This entry seeks the biaxial strain in the (100) plane at which Ta2NbVO10 (Pm) has a density of 5.58 g/cm³. A deviation of 0.01 g/cm³ is accepted. The runs use PBE in VASP. Runs are available only at the following settings: -1, 0, +1 and +2 %.

At 0 % the result is 5.73 g/cm³.

It is known that stretching a crystal usually lowers its density. The value reached so far is too high. The next run therefore uses +2 %. Its result is 5.58 g/cm³.

This lies within the tolerance, and the search ends.